The aim was to find the biaxial strain in the (001) plane at which the volume per atom of WSi2 (I4/mmm) came to 12.7 Å³, within 0.1 Å³. The runs used LAK in VASP. Only a fixed set of settings was available for the simulations: -3.6, -2.4, -1.2 and 0 %.

The initial run was made at 0 % and gave 13.5 Å³. With the current value too high, the search drew on a basic fact: stretching a crystal usually gives it more volume. Following it, the next run was made at -1.2 % and gave 13.2 Å³.

A linear estimate from the last two runs put the target near -3.2 %, so the run was made at -3.6 %, the closest setting available. It gave 12.7 Å³. That settled it. The result lay within the tolerance, and three runs had been enough.